At which biaxial strain in the (001) plane does the density of MgZnF4 (P-42_1m) equal 3.93 g/cm³, within 0.01 g/cm³? SevenNet-0+D3(BJ) calculations in SevenNet 0.13.0 are used to answer this. Runs are available at -1, 0, +1 and +2 % and at no intermediate or further settings.

The run at −1 % is the first and gives 4.02 g/cm³. So far the result is too high. From physics, stretching a crystal usually lowers its density. Accordingly, 0 % was run next, and it gave 3.98 g/cm³. Drawing a straight line through the last two points puts the target near +1.3 %. The run at +1 %, the nearest available setting, gives 3.93 g/cm³. The result is within the tolerance, which ends the search. In total, three runs were needed.

The table below records each of the runs described above in the sequence in which they were carried out.

| strain (%) | density (g/cm³) |
|---|---|
| −1 | 4.02 |
| 0 | 3.98 |
| 1 | 3.93 |